The task is to find the strain along [100] under uniaxial stress at which the volume per atom of TiWSi4 (Amm2) reaches 13.83 Å³, within 0.01 Å³, using PBEsol calculations in VASP. The available settings were limited to -2, -1, 0, +1 and +2 %.

Starting at 0 %, the calculation gives 13.78 Å³.

With the value too low, the choice of the next setting follows from the fact that stretching a crystal usually gives it more volume. It is +1 %, with a result of 13.83 Å³. Here the target of 13.83 Å³ is met within the tolerance, after two runs in total.